## Finding a wanted change in volume per atom among indium-doped crystals that contain nitrogen

Which of 11 indium-doped crystals that contain nitrogen has a change in volume per atom of 3.491 %, within 0.200 %? To answer this, the change in volume per atom is computed with MACE-MPA-0, using MACE, for one candidate at a time. The following table summarizes the distance to the site's neighbours of the candidates, as obtained in earlier calculations.

```
candidate   crystal structure                                                             defect  mean distance to neighbours (Å)
Si5GeN8                    Pm                                         In-doped, cell of 28 atoms                            2.045
AlN                 rock salt                                         In-doped, cell of 54 atoms                            2.155
Sc2GaN3                 P-3m1                                         In-doped, cell of 24 atoms                            2.293
CrWMo2N4                P-3m1                                         In-doped, cell of 32 atoms                            2.240
SiGe2Sn3N8                 Pm                                         In-doped, cell of 28 atoms                            2.104
Th2SbN2                I4/mmm  In-doped, −2% biaxial strain in the (001) plane, cell of 25 atoms                            3.832
GaAlN2                     Cm                                         In-doped, cell of 36 atoms                            2.127
MgCN2                P6_3/mmc                                         In-doped, cell of 72 atoms                            2.276
SiGeSnN4                   Pm                                         In-doped, cell of 28 atoms                            2.109
Al2GaN3                    Pm                                         In-doped, cell of 24 atoms                            2.109
Si2GeN4                P2_1/m                                         In-doped, cell of 28 atoms                            2.049
```

Among indium-doped crystals that contain nitrogen, a larger distance to the site's neighbours has mostly gone with a smaller change in volume per atom in earlier results, and the search makes use of this.

For the first candidate, In-doped SiGeSnN4, the calculated change in volume per atom is −3.095 %. Since the result is below the target, a crystal with a smaller distance to the site's neighbours is chosen next. This is In-doped Si5GeN8, whose distance to the site's neighbours is 2.045 Å, and its result is 4.613 %. The result lies above the target, so the search turns to In-doped SiGe2Sn3N8, whose distance to the site's neighbours of 2.104 Å is larger. Its calculated value is 1.142 %. This is too low, so the next candidate should have a smaller distance to the site's neighbours: In-doped Si2GeN4, with 2.049 Å. It gives 3.615 %. This crystal meets the target of 3.491 % within the tolerance, and the search ends after four runs.